This section describes a search among 10 crystals of three elements for a Debye temperature of 293 K, allowing 10 K. Candidates are calculated one at a time with MACE-MPA-0 in MACE 0.3.16. We begin from the volume per atom of the candidates, taken from earlier calculations and given in the table that follows.

| candidate | structure | volume per atom (Å³) |
|---|---|---|
| AlInIr6 | P4/mmm | 15.12 |
| Ti3Al8Mo | Amm2 | 15.58 |
| Ti3Ta2Ru5 | P2/m | 15.03 |
| SrGe6N8 | Imm2 | 14.13 |
| Ta2Hg2O7 | Fd-3m | 13.58 |
| CaMg9Fe2 | P6/mmm | 21.53 |
| In3Pd8Sb | P-6m2 | 17.36 |
| BaNa2S2 | P-3m1 | 27.71 |
| Mg4VN4 | P-43m | 12.30 |
| NiAg2Ru | R3m | 15.14 |

To guide the choice, we rely on earlier results for crystals of three elements: in these, a larger volume per atom is mostly found together with a lower Debye temperature.

Starting with AlInIr6, we obtain a Debye temperature of 326 K.

Too high. Following the rule of thumb, we move to a larger volume per atom and calculate Ti3Al8Mo (15.58 Å³), which gives 546 K.

Here the rule of thumb fails, since Ti3Al8Mo lies further from the target than before. Other factors besides the volume per atom play a part, and the search continues. We are above the target, so a crystal with a larger volume per atom comes next. For CaMg9Fe2, with 21.53 Å³, the value is 346 K.

To bring the value down, the next candidate is BaNa2S2, with a larger volume per atom, namely 27.71 Å³. Its result is 301 K.

This value lies within the tolerance of the target, so this crystal is the one we were looking for.